# Finding the biaxial strain in the (11-20) plane that gives Si2GeC3 (P6_3mc) a chosen band gap

Task: find the biaxial strain in the (11-20) plane that gives Si2GeC3 (P6_3mc) a band gap of 1.700 eV, within 0.020 eV. The answer comes from PBE calculations done in VASP. Only -2.4, -1.6, -0.8 and 0 % are possible as settings for the runs.

At 0 %, the first value is 1.927 eV.

The first run used a setting at one end of the range, and its result was too high. Only settings on one side of it remain. The next run uses −0.8 % and gives 1.826 eV.

A straight line through the last two runs reaches the target at about −1.80 %. The nearest available setting is −1.6 %, which gives 1.711 eV.

This is within the tolerance. The search is complete.